## Density of V2W3C2N3 (Pm) as a function of biaxial strain in the (001) plane

The biaxial strain in the (001) plane at which the density of V2W3C2N3 (Pm) equals 12.4 g/cm³, to within 0.1 g/cm³, is found by calculations in VASP 6.6.1 with LDA. Runs can be carried out at -3, -1.5, 0, +1.5 and +3 % and at no other setting.

A first calculation at 0 % returns 12.7 g/cm³.

The current result is too high. It is known that stretching a crystal usually lowers its density. The search therefore moves to +1.5 %, which yields 12.4 g/cm³.

This meets the target 12.4 g/cm³ within the tolerance. The search ends, having taken two runs.